**What pressure gives Pd (fcc) the product of resistivity and mean free path we are after**

The aim was a product of resistivity and mean free path of 3.999 ×10⁻¹⁶ Ω m² for Pd (fcc), within 0.020 ×10⁻¹⁶ Ω m², by adjusting the pressure. All runs were PBE calculations in VASP. Bear in mind that the only settings available for runs are 0, 5, 10 and 20 GPa.

At 5 GPa, the starting point, the result was 4.234 ×10⁻¹⁶ Ω m². Since the result is above the target and one run says nothing about the direction, I ran a second calculation at 10 GPa, which came to 4.136 ×10⁻¹⁶ Ω m². Fitting a straight line to the last two runs points to about 17.0 GPa. The run at 20 GPa, as close to that as the settings allow, gave 4.009 ×10⁻¹⁶ Ω m². That falls within the tolerance, so no further runs were needed.

For reference, here are all the runs described above, in the order I did them.

\begin{tabular}{lr}
\hline
pressure (GPa) & resistivity × mean free path (×10⁻¹⁶ Ω m²) \\
\hline
5 & 4.234 \\
10 & 4.136 \\
20 & 4.009 \\
\hline
\end{tabular}